Question: which of 8 crystals with the rock-salt structure that contain tellurium has a band gap of 1.1 eV, within 0.1 eV? The band gap is calculated for one candidate at a time with r2SCAN in the unnamed plane-wave code. From earlier calculations, the volume per atom of each candidate is:

| candidate | volume per atom (Å³) |
|---|---|
| HgTe | 28.3 |
| BiTe | 33.8 |
| MgTe | 26.3 |
| PbTe | 34.9 |
| SnTe | 32.3 |
| BaTe | 44.0 |
| BeTe | 19.4 |
| SrTe | 37.7 |

As earlier results for crystals with the rock-salt structure that contain tellurium show, a larger volume per atom usually means a larger band gap. Candidates are chosen with this in mind.

First up is SrTe, at 2.2 eV.

The value is above target. A smaller volume per atom should help, so HgTe (volume per atom 28.3 Å³) was run next and gives 0.0 eV.

On a linear estimate, the target corresponds to a volume per atom of about 33.0 Å³. Running SnTe, the closest remaining candidate at 32.3 Å³, gives 0.1 eV.

Since the result falls short, PbTe is chosen for its larger volume per atom of 34.9 Å³. Result: 1.1 eV.

Since this crystal fits, the search stops after four runs.